## Screening crystals that contain zinc for a specified formation energy

The formation energy of 15 crystals that contain zinc is calculated one candidate at a time, with SevenNet-0+D3(BJ) in SevenNet, until one reaches −1.1291 eV/atom within 0.0600 eV/atom. Known mean atomic mass of the candidates:

| candidate | mean atomic mass (u) |
|---|---|
| ZnGeN2 (R3m) | 41.51 |
| MgZn2O3 (Cmc2_1) | 33.84 |
| ZnSnSe2 (R3m) | 85.51 |
| ZnBe5O6 (Cm) | 17.20 |
| ZnCd5O6 (P31m) | 60.29 |
| Zn5CdO6 (Amm2) | 44.61 |
| Sr2ZnBiP (P2_1/m) | 96.11 |
| Zn2GeO4 (I-42d) | 38.20 |
| ZnCd3SeS3 (P1) | 72.22 |
| InGaZnO4 (R3m) | 44.85 |
| Zn5CdSe6 (Amm2) | 76.09 |
| MgZnGeO4 (Cm) | 32.33 |
| Zn5CdS6 (Amm2) | 52.64 |
| Zn2HgSeS2 (Imm2) | 79.07 |
| MgZn2Cd3O6 (C2) | 49.02 |

Among crystals that contain zinc, those with a higher mean atomic mass have mostly had a higher formation energy in earlier results, and the search uses this. First candidate: Sr2ZnBiP. Its formation energy comes out as −0.8320 eV/atom. Too high. Next is a crystal with a lower mean atomic mass: ZnSnSe2, at 85.51 u. It gives −0.4232 eV/atom. The rule of thumb fails for ZnSnSe2, whose result lies further from the target. The mean atomic mass is not the only factor. Since the result lies above the target, we turn to a crystal with a lower mean atomic mass, namely ZnCd5O6 at 60.29 u. It gives −1.1116 eV/atom. This meets the target within the tolerance, so the search ends here with this crystal.